Among 9 selenium interstitials, the one with a defect formation energy of 1.840 eV is to be found, to within 0.060 eV. The candidates are calculated one at a time in UPET with PET-MAD-S 1.6+D3(BJ).

Earlier calculations have provided the maximum shift of a host atom of all candidates. They are collected in the following table.

```
candidate  crystal structure                                                                      defect  max. shift of a host atom (Å)
K2Se            antifluorite                                           Se interstitial, cell of 25 atoms                           0.45
NaCuSe                  Cmme  Se interstitial, +0.8% biaxial strain in the (110) plane, cell of 25 atoms                           0.94
HfSnSe2S2               P2/m                                           Se interstitial, cell of 25 atoms                           1.31
Al4SeS3                 P3m1                                           Se interstitial, cell of 33 atoms                           0.86
BaCu2Se2              I4/mmm                                           Se interstitial, cell of 26 atoms                           1.30
Zn2TeSe                 P3m1                                           Se interstitial, cell of 37 atoms                           1.28
Sn2SeS3                 Ima2                                           Se interstitial, cell of 25 atoms                           1.29
ScCu3Se3                 R-3                                           Se interstitial, cell of 29 atoms                           1.30
Zn4TeSe2S               P3m1                                           Se interstitial, cell of 33 atoms                           1.06
```

In earlier results for selenium interstitials, crystals with a larger maximum shift of a host atom mostly showed a higher defect formation energy. Candidates are therefore picked with this trend in mind.

The search is started with the Se interstitial in ScCu3Se3. Its defect formation energy comes out as 1.973 eV. The value is too high. The next candidate is therefore the Se interstitial in Zn2TeSe, whose maximum shift of a host atom of 1.28 Å is smaller, and 1.540 eV is found for it. The result lies below the target. For this reason the Se interstitial in Sn2SeS3 is taken next, as its maximum shift of a host atom is larger (1.29 Å). A value of 1.820 eV is obtained. With this crystal the target is reached, so no further candidates need to be calculated.